Locating the wanted substitution energy among antimony-doped crystals

Goal: a substitution energy of 3.915 eV, within 0.100 eV, among 12 antimony-doped crystals. One candidate per run, calculated with PET-OMat-S in UPET 0.3.1.

Earlier calculations give the distance to the site's neighbours of each candidate:

```
candidate   crystal structure                             defect  mean distance to neighbours (Å)
Zn3HgTe2S2               P3m1         Sb-doped, cell of 48 atoms                            2.617
MgTiO3                    R3c         Sb-doped, cell of 40 atoms                            1.977
NbMoCN                    R3m         Sb-doped, cell of 28 atoms                            2.267
TiVTe4                      –  Sb-doped, sheet, cell of 36 atoms                            2.783
ZrSiS                  P4/nmm         Sb-doped, cell of 24 atoms                            2.779
CdSnPb4Te6              P-3m1         Sb-doped, cell of 36 atoms                            3.151
LaAl2Ge2                P-3m1         Sb-doped, cell of 30 atoms                            2.760
Si5Ge                    C2/m         Sb-doped, cell of 24 atoms                            2.591
Mg2InAgS4               I-42m         Sb-doped, cell of 40 atoms                            2.684
SiGe4Sn3                 P3m1         Sb-doped, cell of 32 atoms                            2.760
TaNbC2                  P-6m2         Sb-doped, cell of 36 atoms                            2.482
HfSi2                    Cmcm         Sb-doped, cell of 30 atoms                            2.816
```

Earlier results for antimony-doped crystals indicate that those with a larger distance to the site's neighbours mostly have a lower substitution energy, and the search uses this.

1. Sb-doped Si5Ge comes first and gives 0.920 eV.
2. Too low. A candidate with a smaller distance to the site's neighbours is next, Sb-doped MgTiO3 (1.977 Å), which gives 5.276 eV.
3. A straight line through the last two results puts the target at a distance to the site's neighbours of about 2.169 Å. Of the remaining candidates, Sb-doped NbMoCN comes nearest (2.267 Å) and gives 3.989 eV.

With this crystal the target 3.915 eV is met, and the search ends after three runs.